Which of these 10 crystals of the NiAs type has a density of 5.1 g/cm³, within 0.2 g/cm³? To find out, we calculate the density candidate by candidate, with optB88-vdW in CP2K. The table below lists the mean atomic mass of each candidate, which is already known.

| candidate | mean atomic mass (u) |
|---|---|
| NbS | 62 |
| PdGe | 90 |
| ZrN | 53 |
| AuBi | 203 |
| NbN | 53 |
| ZrC | 52 |
| PdTe | 117 |
| AuSi | 113 |
| VP | 41 |
| TaN | 97 |

For crystals of the NiAs type, earlier results suggest a simple trend: the mean atomic mass and the density tend to rise together, so a higher mean atomic mass mostly means a higher density. We let this trend guide the search.

We start the search with NbN and obtain 8.2 g/cm³. This is too high, so we turn to a crystal with a lower mean atomic mass: VP, whose mean atomic mass is 41 u. It gives 5.0 g/cm³. Since this falls within the tolerance, this crystal is the answer, found after two runs.